Among 10 crystals of space group I-42m, we look for a band gap of 1.943 eV within 0.100 eV, computing each candidate with LDA in GPAW. Before these calculations, we relax the crystal structures with r2SCAN. We start from the mean atomic mass, which is known for all candidates:

| candidate | mean atomic mass (u) |
|---|---|
| ZnCu2GeTe4 | 97 |
| Cu3SbS4 | 55 |
| KLaHf2O6 | 63 |
| BaCaZr2O6 | 46 |
| Au3AsS4 | 99 |
| KScHf2O6 | 54 |
| ZnBeSi2As4 | 54 |
| LaAl2BiO6 | 50 |
| MgAl2Se4 | 56 |
| LaLuAl2O6 | 46 |

Among crystals of space group I-42m, a higher mean atomic mass has mostly gone together with a smaller band gap in earlier results, and the search makes use of this. For LaLuAl2O6, the first candidate, we obtain a band gap of 3.730 eV. The result lies above the target. We move to a higher mean atomic mass and choose MgAl2Se4 (56 u), which yields 1.894 eV. This crystal matches the target of 1.943 eV, and the search stops after two runs.